The task is to find the strain along [001] under uniaxial stress at which TiZnGa2 (P4/mmm) has a volume per atom of 15.542 Å³, to within 0.006 Å³, using calculations with PBE in CP2K 2026.2. For this task, the runs have been set up at 0, +0.5, +1 and +1.5 % and at no other settings.

We begin with a run at 0 %, which gives 15.415 Å³. Since the value is too low and stretching a crystal usually gives it more volume, there is no need to test settings on the other side. The next run, at +0.5 %, produces 15.457 Å³. The linear estimate based on the last two runs is about +1.51 %. Since +1.5 % is the nearest setting we have, we run there and find 15.544 Å³. Since the value now falls within the tolerance, no further runs are needed, and the search finishes after three runs.